Strain along [1-100] under uniaxial stress and the volume per atom of Ru4Si3Ge (R3)

For Ru4Si3Ge (R3), the strain along [1-100] under uniaxial stress is varied until the volume per atom lies within 0.02 Å³ of 13.25 Å³. The volume per atom at each setting is calculated with HSE06 in the unnamed plane-wave code. Runs are available only at -2.4, -1.2, 0, +1.2 and +2.4 %.

The search starts at 0 %, where the value is 13.15 Å³.
The result so far is too low. Since stretching a crystal usually gives it more volume, the next run uses +1.2 %, which gives 13.22 Å³.
The last step went the right way but not far enough, so the next run is at +2.4 %. It gives 13.30 Å³.
No setting meets the target. The neighbours +1.2 % and +2.4 % bracket 13.25 Å³ without either falling within the tolerance. +1.2 % comes closest, at 13.22 Å³, and linear interpolation places the target near +1.6 %.